Crystals that contain tantalum: looking for a chosen density of states near the Fermi level

We look for a crystal with a density of states near the Fermi level of 0.43 states/eV per atom, give or take 0.03 states/eV per atom, among 9 crystals that contain tantalum. The density of states near the Fermi level is computed for one candidate after another, with vdW-DF-cx in SIESTA. Below is the mean nearest-neighbour distance of each candidate, as found in earlier calculations.

```json
[
  {"candidate": "TaSiC2", "structure": "R3m", "mean nearest-neighbour distance (Å)": 1.97},
  {"candidate": "TaGe2", "structure": "P6_222", "mean nearest-neighbour distance (Å)": 2.68},
  {"candidate": "TaWC", "structure": "P3m1", "mean nearest-neighbour distance (Å)": 2.14},
  {"candidate": "TaN", "structure": "P-62m", "mean nearest-neighbour distance (Å)": 2.08},
  {"candidate": "Ta2VMn", "structure": "P2/m", "mean nearest-neighbour distance (Å)": 2.61},
  {"candidate": "Ta2PdS6", "structure": "C2/m", "mean nearest-neighbour distance (Å)": 2.41},
  {"candidate": "TaMoTe4", "structure": "Pm", "mean nearest-neighbour distance (Å)": 2.76},
  {"candidate": "TaS2", "structure": "R3m", "mean nearest-neighbour distance (Å)": 2.47},
  {"candidate": "TaRhWMo", "structure": "F-43m", "mean nearest-neighbour distance (Å)": 2.73}
]
```

In earlier results for crystals that contain tantalum, the ones whose mean nearest-neighbour distance is larger mostly have a density of states near the Fermi level that is higher, so the mean nearest-neighbour distance is a useful guide here.

1. The search begins with TaN (P-62m). Its density of states near the Fermi level is 0.10 states/eV per atom.
2. That is too low, so a crystal with a larger mean nearest-neighbour distance is next: Ta2PdS6, whose mean nearest-neighbour distance is 2.41 Å. It gives 0.14 states/eV per atom.
3. Below the target. Ta2VMn has a larger mean nearest-neighbour distance, 2.61 Å, and gives 0.95 states/eV per atom.
4. Following a straight line through the two latest results, we aim for a mean nearest-neighbour distance of about 2.48 Å. That points to TaS2 (2.47 Å), which gives 0.75 states/eV per atom.

We are closing this search with no hit. Judging by the results so far and the rule we searched by, the mean nearest-neighbour distance of the wanted crystal should lie between 2.41 Å and 2.47 Å. None of the untried candidates has a mean nearest-neighbour distance in that interval. The closest was Ta2PdS6, with 0.14 states/eV per atom.